## A search over crystals of four elements for a given band gap

Using PBE0@PBE in GPAW 26.7.0, the band gap of 11 crystals of four elements is calculated one at a time until one comes to 1.17 eV, within 0.20 eV. Before these calculations, the structures had been relaxed with PBE. For every candidate the mean atomic mass is already available, as shown in the following table.

| candidate | structure | mean atomic mass (u) |
|---|---|---|
| Sr4ZrSn3O12 | P4/m | 49.49 |
| Pb4AsTe2Br | Cm | 154.85 |
| Pb4AsTe2Br | P1 | 154.85 |
| Na2SbH2Br | Pm | 41.61 |
| Zn2Be2TeSe3 | Pmm2 | 64.16 |
| KHf2BiO6 | P4/mmm | 70.11 |
| ZrHfGe2O8 | I-4m2 | 45.25 |
| NaAgIBr | R3m | 84.42 |
| CsKPdBr4 | Pmmm | 85.43 |
| Si2SnCO8 | C2 | 26.24 |
| NaTa2HO6 | R3 | 48.19 |

Among crystals of four elements, a higher mean atomic mass has mostly gone with a smaller band gap in earlier results. That helped decide which candidate to try.

1. I started with Si2SnCO8, which gave 5.53 eV.
2. The value is too high, so the next choice was Pb4AsTe2Br (Cm), whose mean atomic mass is higher at 154.85 u. It came out at 1.18 eV.

Since that is close enough to 1.17 eV, this crystal is the one the search was meant to find, and the search ends after two runs.